Searching crystals of four elements for a given band gap

The task is to find, among 15 crystals of four elements, one with a band gap of 1.68 eV, within 0.20 eV. Candidates are calculated one by one with PBE0@PBE in GPAW. Before these calculations, the structures were relaxed with PBEsol.

The table gives the mean atomic mass, known for all candidates.

| candidate | structure | mean atomic mass (u) |
|---|---|---|
| Sr2ZrHfO6 | P4/mcc | 54.1 |
| AlGaB2As4 | P-42m | 52.3 |
| LuYSi2O7 | C2 | 39.3 |
| K2HgCl2F2 | I4/mmm | 55.4 |
| Cs2GeSnBr6 | P4/m | 93.7 |
| TaNbSb2O10 | Pm | 48.4 |
| SrCaSn2O6 | I-42m | 46.1 |
| Mg2Zn2SeS3 | P3m1 | 44.3 |
| Zn2Al3InO8 | R-3m | 32.5 |
| Li2BiSbO6 | R3 | 44.1 |
| MgZn2CdSe4 | Pm | 72.9 |
| BaZrAl2O6 | P4/mmm | 37.9 |
| Bi2SCl2O | P-4m2 | 89.5 |
| GeSnSeS | Pmc2_1 | 75.6 |
| LiIn2AgS4 | I-4 | 59.1 |

Earlier data on crystals of four elements help here. Those with a higher mean atomic mass tend to have a smaller band gap. So the mean atomic mass points to the next candidate.

Zn2Al3InO8 is calculated first. It gives 5.28 eV. Too high. Next comes a crystal with a higher mean atomic mass, MgZn2CdSe4 (72.9 u). Result: 2.98 eV. The result is above the target. So the next pick is Cs2GeSnBr6, with a higher mean atomic mass of 93.7 u. It gives 1.51 eV. This crystal matches the target 1.68 eV. The search stops after three runs.